The target is a mean nearest-neighbour distance of 3.10 Å for KCdSb (P4/nmm), within 0.01 Å. We calculate with MACE-MPA-0 in MACE to locate the thickness of a film with (100) faces that gives it. Runs are available at 4.8, 9.6, 14.4 and 19.2 Å and at no other setting.

At 9.6 Å, the first calculation yields 3.13 Å. Since the value exceeds the target and one run gives no direction, we add a run at 19.2 Å. It returns 3.17 Å. Since the result moves away from the target, we turn to the other side and run at 4.8 Å, which gives 3.10 Å. This is within the tolerance, so the search ends.